### Matching a given density among crystals of space group F-43m

The aim is to find which of 15 crystals of space group F-43m has a density of 7.16 g/cm³, within 0.40 g/cm³. The density is calculated for one candidate at a time with PET-OMat-S in UPET 0.3.1.

For each candidate, the mean atomic mass is known in advance. The values are:

| candidate | mean atomic mass (u) |
|---|---|
| MnFeCoGe | 60.6 |
| Zr5SnN8 | 49.1 |
| MgSc4CdSe8 | 67.7 |
| TiPt4Mo | 154.0 |
| CoCuRh4O8 | 47.3 |
| BeWO4 | 42.8 |
| Mn4GeS8 | 42.2 |
| Fe2CoPb | 94.5 |
| SiGe5N8 | 35.9 |
| BeFeNiSi | 37.9 |
| ErYInCd | 120.8 |
| FeCoPt2 | 126.2 |
| CaCr4CoO8 | 31.1 |
| CsRbInAgCl6 | 65.4 |
| TaFeGePbO6 | 61.3 |

In selecting candidates, use was made of the observation that crystals of space group F-43m with a higher mean atomic mass mostly have a higher density, according to earlier results. The search begins with MnFeCoGe, which gives 8.72 g/cm³. Since the result is too high, CoCuRh4O8 is chosen next for its lower mean atomic mass of 47.3 u. Its calculated value is 6.95 g/cm³. This crystal is therefore the one sought.